The target is an electron affinity of 4.68 eV (within 0.01 eV) for ZrBrN (single layer). Calculations with TPSS in VASP 6.6.1 locate the required biaxial strain in its plane. Crystal structures were relaxed beforehand with PBEsol. The accessible settings are limited to -2, -1, 0, +1 and +2 %.

Initially, at 0 %, the value is 4.58 eV. The value falls short of the target. Since a single run gives no direction, we try +1 % next, obtaining 4.63 eV. A straight line through the last two runs reaches the target near +2.0 %. The nearest available setting, +2 %, gives 4.68 eV. Agreement with the target of 4.68 eV is within the tolerance, which concludes the search after three runs.